**Finding a crystal with a chosen density of states near the Fermi level among films that contain silicon**

Out of 8 films that contain silicon, the goal is one with a density of states near the Fermi level of 0.692 states/eV per atom, within 0.010 states/eV per atom. Candidates are calculated one after another with PBE in GPAW. Earlier calculations give the following mean nearest-neighbour distances for the candidates:

| candidate | crystal structure | film | mean nearest-neighbour distance (Å) |
|---|---|---|---|
| YPt2Si2(100) | P4/nmm | 4.2 Å | 2.494 |
| BaSi(100) | – | 8 Å, Ba at the surface | 2.925 |
| VW2Si6(001) | Fmmm | 6.8 Å | 2.517 |
| LaPt2SiGe(100) | P4/nmm | 4.4 Å | 2.559 |
| W3Si4Ge2(100) | Fmm2 | 4.6 Å | 2.560 |
| SiGeC(11-20) | P3m1 | 6.7 Å | 1.923 |
| WMoSi2Ge2(010) | Amm2 | 4.6 Å | 2.550 |
| PtSi(010) | – | 7 Å, Pt at the surface | 2.396 |

A rule of thumb from earlier work on films that contain silicon: where the mean nearest-neighbour distance is larger, the density of states near the Fermi level is mostly higher. This guides the choice here. For PtSi(010), the first one tried, the density of states near the Fermi level is 0.381 states/eV per atom. The result is below the target, so I moved to a crystal with a larger mean nearest-neighbour distance, namely BaSi(100) (2.925 Å). That gives 0.888 states/eV per atom. The result is above the target, so I moved to a crystal with a smaller mean nearest-neighbour distance, namely W3Si4Ge2(100) (2.560 Å). That gives 0.692 states/eV per atom. With 0.692 states/eV per atom, W3Si4Ge2(100) is close enough to 0.692 states/eV per atom. The search needed three runs.